**Finding the biaxial strain in the (0001) plane at which GaInSeS (R3m) reaches a target density**

For GaInSeS (R3m), which biaxial strain in the (0001) plane brings the density to 4.78 g/cm³? We accept a result within 0.01 g/cm³. Calculations are done with PBE+D3(BJ), using Quantum ESPRESSO. Runs are possible only at -1.6, -0.8, 0, +0.8 and +1.6 %.

At +0.8 %, the first run gives 4.82 g/cm³.

We try +1.6 % next, because the value is too high and stretching a crystal usually lowers its density. The run gives 4.78 g/cm³. The result lies within the tolerance, so the search is over.